## Matching a required density within a set of crystals that contain tin

Our goal is a crystal with a density of 4.08 g/cm³, allowing 0.30 g/cm³ either way. There are 14 crystals that contain tin to choose from, and each calculation, done with PBE in SIESTA, covers one of them.

We already know the mean atomic mass of every candidate, as listed below.

```
candidate    structure  mean atomic mass (u)
CuPd5Sn2          Pmm2                 104.1
RbKSn2O3          R-3m                  58.6
Hf3GeSnC3          R3m                  95.4
MnSnO3             R3c                  44.3
Hf3SnO8          P-4m2                  65.2
SnO2            P6_222                  50.2
Au3PdSn4          P2/m                 146.5
CuAg2Sn        Heusler                  99.5
Ti2SnN2O          I4mm                  43.1
Zn2HgSn          F-43m                 112.5
Ge2Sn3C9           R3m                  43.5
Ni2PdSn        Heusler                  85.6
InNiCuSn         F-43m                  88.9
Mg4SiSn3As8       P3m1                  67.6
```

For crystals that contain tin, earlier results show the mean atomic mass and the density mostly rising together, so a higher mean atomic mass suggests a higher density. That guides our choice. As a first try we take Au3PdSn4. The calculated density is 10.45 g/cm³. Too high a result points to a lower mean atomic mass, and Mg4SiSn3As8, at 67.6 u, is calculated next, yielding 3.98 g/cm³. This crystal fits the target, and the search is done.